YScGa4N6 (Cm): finding the biaxial strain in the (100) plane that gives the wanted effective electron mass

Here we look for a biaxial strain in the (100) plane that brings the effective electron mass of YScGa4N6 (Cm) to 0.53 mₑ. The tolerance is 0.01 mₑ. The runs use PBEsol in VASP. Only a fixed set of settings can be run: -1.6, -0.8, 0, +0.8 and +1.6 %.

The first try is at 0 %, and it gives 0.47 mₑ.

We are below the target, but one run gives no direction. The second run, at -0.8 %, gives 0.53 mₑ.

The search ends here, after two runs, since this result meets the target within the tolerance.